# Selecting from crystals of 5 elements by effective hole mass

Which of 17 crystals of 5 elements has an effective hole mass of 1.28 mₑ, within 0.07 mₑ? We calculate the effective hole mass one candidate at a time with PBE in VASP.

Earlier calculations supply the band gap for all candidates. We list them in the table below.

```json
[
  {"candidate": "SrCaSnPbO6 (Cm)", "band gap (eV)": 0.95},
  {"candidate": "KLaTaBiO6 (P4mm)", "band gap (eV)": 1.70},
  {"candidate": "Y4Sc2AlInN8 (Pm)", "band gap (eV)": 0.64},
  {"candidate": "YScAl2In4N8 (Fmm2)", "band gap (eV)": 0.45},
  {"candidate": "LaTiAlPbO6 (F-43m)", "band gap (eV)": 2.58},
  {"candidate": "LaYTaNbO8 (P2)", "band gap (eV)": 3.50},
  {"candidate": "LiTiSnSbO6 (R3)", "band gap (eV)": 1.74},
  {"candidate": "MgZn3Ge2Sn2N8 (P1)", "band gap (eV)": 0.97},
  {"candidate": "Cs2CdPbBr5Cl (P4/mmm)", "band gap (eV)": 1.45},
  {"candidate": "BaSrZrHfO6 (P2/m)", "band gap (eV)": 3.35},
  {"candidate": "LaMnFeIr2As12 (P-1)", "band gap (eV)": 0.37},
  {"candidate": "LaZrAlPbO6 (F-43m)", "band gap (eV)": 3.10},
  {"candidate": "CsRbKScH6 (F-43m)", "band gap (eV)": 2.89},
  {"candidate": "Al4Ga3InAs2P6 (Cm)", "band gap (eV)": 1.26},
  {"candidate": "LaHfAlPbO6 (F-43m)", "band gap (eV)": 3.16},
  {"candidate": "Ca3Zn6BiAs3P2 (P31m)", "band gap (eV)": 0.31},
  {"candidate": "Al4Ga2As4PN (C222)", "band gap (eV)": 0.31}
]
```

Earlier results on crystals of 5 elements guide the search. In that group, crystals whose band gap is larger mostly have a larger effective hole mass.

We start with LaYTaNbO8, which gives 2.23 mₑ.

We need a smaller band gap and take KLaTaBiO6, with 1.70 eV. It returns 0.88 mₑ.

A straight line through the last two results places the target at a band gap of about 2.23 eV. Among the remaining candidates, LaTiAlPbO6 comes nearest, with 2.58 eV, and gives 0.95 mₑ.

That is too low, so we take a crystal with a larger band gap: LaHfAlPbO6, with 3.16 eV. It gives 0.91 mₑ.

The result for LaHfAlPbO6 moves away from the target, against the rule of thumb, so the band gap is not all that counts. The search continues. Since the value is too low, we choose BaSrZrHfO6, with a larger band gap of 3.35 eV, and obtain 1.27 mₑ.

This meets the target 1.28 mₑ, so this crystal is the one we look for. The search ends after five runs.